Calculations with PW91 in SIESTA were run to find the thickness of a film with (001) faces that brings the band gap of HfO2 (P2_1/c) to 4.199 eV, within 0.008 eV. Structural relaxation preceded the calculations and was done with r2SCAN. Only the following settings are available for the runs: 5.2, 7.9, 10.5 and 13.1 Å.

At 13.1 Å, the first run gives 3.782 eV. A value that is too low, from a first run at an extreme setting, leaves settings on one side only. Next in line was 7.9 Å, which gave 4.220 eV. Since the results at 7.9 Å and 13.1 Å bracket the target, 10.5 Å is tried next and gives 4.201 eV. The target of 4.199 eV is met within the tolerance, and no further runs are needed.